At which strain along [010] under uniaxial stress does the volume per atom of HfTiN (Cmmm) reach 13.499 Å³, within 0.010 Å³? Calculations with PBEsol in the unnamed plane-wave code answer this. Runs can only be done at -3, -2, -1 and 0 %.

Starting at 0 %, the calculation gives 13.542 Å³. So far the result is too high. It is known that stretching a crystal usually gives it more volume. This points to -1 % as the next setting, which gives 13.470 Å³. Both -1 % and 0 % fall outside the tolerance, although the target of 13.499 Å³ lies between their results. They are neighbours, so no setting remains between them. The nearest result is that of -1 %, 13.470 Å³. A straight line through the two results meets the target near -0.6 %.